# Search over biaxial strain in the (0001) plane for a target mean nearest-neighbour distance in Pb2SeS (R-3m)

For Pb2SeS (R-3m), the biaxial strain in the (0001) plane was sought at which the mean nearest-neighbour distance equals 3.030 Å to within 0.001 Å, using UPET with PET-OMat-S. Runs can be carried out at -1.5, -0.75, 0, +0.75 and +1.5 % and at no other settings.

The first run, at +0.75 %, gave 3.044 Å. As the result is too high and stretching a crystal usually moves its atoms apart, the search was moved accordingly. With -0.75 %, 3.030 Å was obtained. With this result inside the tolerance, the search was concluded after two runs.